**A hunt through crystals that contain copper for a given mean nearest-neighbour distance**

Candidate by candidate, PBEsol calculations in VASP 6.6.1 test 13 crystals that contain copper for a mean nearest-neighbour distance within 0.03 Å of 2.52 Å. The mean atomic mass of every candidate is already known, as the table below lists.

```
candidate,structure,mean atomic mass (u)
HfMnCu2S4,I-42m,61.1
Al4NiCu,Cmmm,38.4
BaLaCuBO5,P4bm,47.8
InCuO,P4_322,64.8
MnCu4HgGe2Te8,Amm2,104.7
TiTaCu2,Heusler,89.0
Cu3Ge,Pmmn,65.8
Cu4AgPt,Pm,92.9
CuPd2Ge,Heusler,87.3
In2Cu,Amm2,97.7
Ga2Cu4O7,P6_3/mmc,38.9
KCu4Se3,P4/mmm,66.3
Sr2CoCuO6,P4/mmm,39.4
```

Earlier results for crystals that contain copper show that those with a higher mean atomic mass mostly have a larger mean nearest-neighbour distance as well. This trend guides the choice of candidates.

BaLaCuBO5 goes first, with a mean nearest-neighbour distance of 1.85 Å. The result falls short. The next candidate, In2Cu, has a higher mean atomic mass of 97.7 u and yields 2.74 Å. The last two results, joined by a straight line, suggest a mean atomic mass of about 85.4 u. Among those left, CuPd2Ge (87.3 u) fits best. Its result is 2.61 Å. That is too high, so we pick a crystal with a lower mean atomic mass: KCu4Se3, with 66.3 u. It gives 2.54 Å. With that, the search finds its crystal and ends.